Among 11 crystals that contain indium, one is sought whose longitudinal speed of sound lies within 0.10 km/s of 7.52 km/s. Each candidate is calculated in turn with PBEsol in the unnamed plane-wave code. For each candidate the mean atomic mass is known in advance. The table gives these values.

| candidate | mean atomic mass (u) |
|---|---|
| AlIn3N4 (Pm) | 53.4 |
| LuIn3 (Cu3Au type) | 129.9 |
| Ti4AlInC2 (P-6m2) | 44.7 |
| MgIn4HgS8 (F-43m) | 67.2 |
| AlGaIn2As4 (Cm) | 78.3 |
| LiInTe2 (Imma) | 94.2 |
| Ga3In2N5 (I-4m2) | 50.9 |
| In4SbAs2P (P3m1) | 95.2 |
| GaInCu2O4 (P-3m1) | 47.0 |
| In5BN6 (P31m) | 55.7 |
| Ga3In2N5 (C2) | 50.9 |

Earlier results for crystals that contain indium show that those with a higher mean atomic mass mostly have a lower longitudinal speed of sound. This guides the choice of candidates.

First to be calculated is LuIn3, with 3.29 km/s. Since the value lies below the target, Ga3In2N5 (I-4m2) is chosen for its lower mean atomic mass of 50.9 u. Its result is 6.40 km/s. This is too low, so a crystal with a lower mean atomic mass is taken next: Ti4AlInC2, with 44.7 u. It gives 7.48 km/s. The crystal sought has thus been found, and the search is complete.